We sought the biaxial strain in the (0001) plane at which the energy above the undeformed crystal of CsBiF6 (R-3) reaches 0.89 meV/atom, within 0.06 meV/atom. The energy above the undeformed crystal was calculated with PBE in VASP 6.6.1. Only -1, -0.5, +0.5 and +1 % are available as settings for the runs.

A first calculation at -0.5 % yields 0.36 meV/atom. Since the result is too low, we tried -1 % to see the trend. It gives 0.88 meV/atom. This meets the target within the tolerance. The search required two runs.